# Matching a required electron affinity within a set of films with (110) faces

For 15 films with (110) faces, the aim is to find one with an electron affinity of 1.2 eV (tolerance 0.1 eV). The electron affinity was obtained one candidate at a time, using PBE in GPAW.

Values of band gap known from earlier calculations are listed below for each candidate:

\begin{tabular}{lrrr}
\hline
candidate & crystal structure & film & band gap (eV) \\
\hline
SiGe2Sn(110) & I-42d & 8.4 Å, H-capped & 1.02 \\
ScAlN2(110) & P4/mmm & 8.7 Å & 1.42 \\
CdS(110) & zinc blende & 16.7 Å & 1.37 \\
SiGe(110) & zinc blende & 6.0 Å, H-capped & 1.55 \\
Pb2ClOF(110) & Cmme & 8.0 Å & 2.54 \\
KBH4(110) & F-43m & 11.9 Å & 5.25 \\
C(110) & diamond & 5.0 Å, H-capped & 2.35 \\
HfSnS4(110) & Imma & 5.2 Å & 1.14 \\
HfSiO4(110) & F-43m & 5.9 Å & 4.53 \\
CdSiAs2(110) & I-42d & 6.3 Å & 0.47 \\
CdBiS2Br(110) & C2/m & 7.8 Å & 1.99 \\
HgTe(110) & zinc blende & 11.7 Å & 0.41 \\
Ga5Bi2Sb3(110) & – & 11 Å, Bi at the surface & 0.34 \\
CaO(110) & rock salt & 8.6 Å & 2.04 \\
AlP(110) & zinc blende & 3.9 Å & 2.29 \\
\hline
\end{tabular}

Among films with (110) faces, electron affinity mostly falls as band gap rises according to earlier results. This trend was used to pick the next candidate. A first calculation for AlP(110) yields 3.8 eV. This is too high, so a crystal with a larger band gap is taken next: KBH4(110), with a band gap of 5.25 eV. It gives 1.2 eV. The result lies within tolerance, so this is the crystal being searched for.